At which share of Hf replaced by Ti does the volume per atom of Hf3Si2 (P4/mbm) reach 15.6 Å³, within 0.1 Å³? This is answered by calculations with PET-MAD-S 1.6 in UPET 0.3.1. We can perform runs at 0, 16.7, 50, 83.3 and 100 %, but at no other settings.

Starting at 16.7 %, the result is 17.5 Å³. The value lies above the target, and a single point does not tell the direction, so we try 50 % next and obtain 16.6 Å³. A linear estimate from the last two points puts the target near 87 %, so the run is made at 83.3 %, the closest setting available, and gives 15.7 Å³. With this the target of 15.6 Å³ is met within the tolerance, and the search is complete.

To close the protocol, the runs are listed below in the same order in which they were made.

| share replaced (%) | volume per atom (Å³) |
|---|---|
| 16.7 | 17.5 |
| 50 | 16.6 |
| 83.3 | 15.7 |